### Biaxial strain in the (0001) plane needed for AlB2N3 (P6_3mc) to reach a target density

The objective was a density of 3.39 g/cm³ (tolerance 0.01 g/cm³) for AlB2N3 (P6_3mc), adjusted through the biaxial strain in the (0001) plane. Runs were done in Quantum ESPRESSO with PBEsol. Only the settings -0.5, 0, +0.5 and +1 % were available for runs.

The starting point was −0.5 %. The result was 3.42 g/cm³.
Because stretching a crystal usually lowers its density, and because the value so far was too high, the search continued with 0 %. This run gave 3.39 g/cm³.
The result met the target of 3.39 g/cm³ within the tolerance, so no further runs were made.